The aim is to find, among 11 crystals that contain carbon, one with a density of 3.50 g/cm³, within a tolerance of 0.30 g/cm³. The calculations use PBEsol in GPAW 26.7.0 and are done one candidate at a time. Each candidate's mean atomic mass is known in advance and appears in the table below.

```
candidate          mean atomic mass (u)
B4C (R-3m)                           11
ScCrInC (P-6m2)                      56
V2GaC (R3m)                          46
Hf2Ta2NbC5 (Imm2)                    87
SnCO4 (Cc)                           32
NbSi2Sn2PbC2 (Pm)                    77
SrScB4C4 (P4/m)                      22
NbSi5C6 (P3m1)                       25
Nb2Cr2C3 (I4/mmm)                    47
HfTaMoC3 (P3m1)                      82
Ge2Pb3C (I-4m2)                     130
```

For crystals that contain carbon, earlier results suggest that a higher mean atomic mass usually comes with a higher density, and the search follows this.

For the first candidate, ScCrInC, the density comes out as 6.31 g/cm³. The result lies above the target, so the search moves to a lower mean atomic mass. NbSi5C6, at 25 u, gives 3.85 g/cm³. A straight line through the last two results puts the target at a mean atomic mass of about 21 u. Of the remaining candidates, SrScB4C4 comes nearest (22 u), and it gives 3.65 g/cm³. The search therefore ends with this crystal.